# Selecting one of the crystals of two elements by its maximum zone-centre phonon frequency without LO shift

Target: a maximum zone-centre phonon frequency without LO shift of 610.4 cm⁻¹, within 20.0 cm⁻¹, among 11 crystals of two elements. Method: PET-OMat-S+D3(BJ) in UPET, one candidate per run.

As a guide, the mean atomic mass of each candidate, already known, is listed in the following table.

```
candidate    structure  mean atomic mass (u)
HfSe2        CdI2 type                 112.1
InSe             P-6m2                  96.9
InAs       zinc blende                  94.9
RbBr         rock salt                  82.7
TiO2          I4_1/amd                  26.6
In2S3           Cmc2_1                  65.2
GaP           wurtzite                  50.3
Sb2Se3            R-3m                  96.1
ZnO           wurtzite                  40.7
AlP        zinc blende                  29.0
SiO2            rutile                  20.0
```

Earlier results for crystals of two elements show that those with a higher mean atomic mass mostly have a lower maximum zone-centre phonon frequency without LO shift. This guides the choice of the next candidate.

Starting with InAs, the calculated maximum zone-centre phonon frequency without LO shift is 208.7 cm⁻¹.

Since the value is too low, the next crystal should have a lower mean atomic mass. The choice is ZnO, at 40.7 u, and it yields 530.0 cm⁻¹.

The straight line through the two latest results reaches the target at a mean atomic mass near 27.1 u, so TiO2, at 26.6 u the nearest remaining choice, is calculated next. It gives 619.6 cm⁻¹.

This crystal is the one that was looked for, so the search ends here.